This memo covers a search through 10 crystals that contain nitrogen for a density of 3.5 g/cm³, with a tolerance of 0.2 g/cm³. I run rVV10 calculations in VASP on one candidate at a time.

I start from the mean atomic mass, which is available for all candidates:

| candidate | mean atomic mass (u) |
|---|---|
| AlB2PN2 (Cm) | 18 |
| CrBN2 (P-6m2) | 23 |
| HfMoN2F2 (P-4m2) | 57 |
| ScB2N3 (R32) | 18 |
| HfAlRu3N3 (P-6m2) | 69 |
| HfVN2 (R3m) | 64 |
| ZnGaN2 (P-4m2) | 41 |
| ScAlN2 (P4/mmm) | 25 |
| HfTiN2 (R3m) | 64 |
| HfTiN2F2 (P-4m2) | 49 |

For crystals that contain nitrogen, earlier results link a higher mean atomic mass to a higher density in most cases. That guided which candidate I took.

I began with ZnGaN2. Its density comes out as 5.6 g/cm³. That is too high, so the next candidate should have a lower mean atomic mass. I chose ScAlN2, whose mean atomic mass is 25 u. It gives 4.0 g/cm³. Since the result is above the target, I picked a crystal with a lower mean atomic mass: AlB2PN2, at 18 u. It gives 2.2 g/cm³. A straight line through the last two results puts the target at a mean atomic mass of about 23 u. Of the remaining candidates, CrBN2 comes nearest (23 u), and it gives 2.9 g/cm³. I stopped the search at this point. According to the results so far and the rule that guided the selection, a suitable crystal would need a mean atomic mass between 23 u and 25 u. No remaining candidate on my list meets that condition. The nearest I reached was 4.0 g/cm³, for ScAlN2, over four runs in total.